### A target elastic constant C12 among crystals of the CsCl type that contain gold

Among 10 crystals of the CsCl type that contain gold, a crystal with an elastic constant C12 of 119 GPa within 4 GPa is sought. The elastic constant C12 is calculated for one candidate at a time, with PBEsol in VASP. Values of volume per atom from earlier calculations are available for all candidates. They are given below.

| candidate | volume per atom (Å³) |
|---|---|
| AuPd | 15.78 |
| TiAu | 16.72 |
| CuAu | 14.18 |
| MnAu | 15.44 |
| CsAu | 36.15 |
| CdAu | 18.35 |
| ZnAu | 15.32 |
| BeAu | 12.55 |
| MgAu | 17.27 |
| LaAu | 25.59 |

Among crystals of the CsCl type that contain gold, a larger volume per atom has mostly gone with a lower elastic constant C12 in earlier results. The choice of candidate is guided by this.

The elastic constant C12 of AuPd, taken first, comes out as 182 GPa.

With the result too high, LaAu is calculated next, as its volume per atom of 25.59 Å³ is larger. The value obtained is 66 GPa.

A straight-line estimate through the last two results gives a volume per atom of about 21.11 Å³. The nearest remaining candidate, CdAu at 18.35 Å³, yields 117 GPa.

This is the crystal that was looked for. The search is concluded after three runs.